Finding the thickness of a film with (11-20) faces that gives VSiC2 (R3m) a chosen work function

Here we search for the thickness of a film with (11-20) faces that gives VSiC2 (R3m) a work function of 4.36 eV, to within 0.02 eV. The calculations are done with PBE, using SIESTA 5.4.2. The atomic positions and cell shapes come from an earlier relaxation with PBEsol. To answer this, we work with a short list of settings: 4.6, 6.2, 7.7 and 9.3 Å. No other settings can be used for the runs.

To start, we run the calculation at 9.3 Å. It gives 4.29 eV. A value that is too low at an extreme setting narrows the search a good deal: only the settings on one side are left. Following this, we move on to 6.2 Å. The calculation gives 4.36 eV. We have reached 4.36 eV within the tolerance, and the search ends here.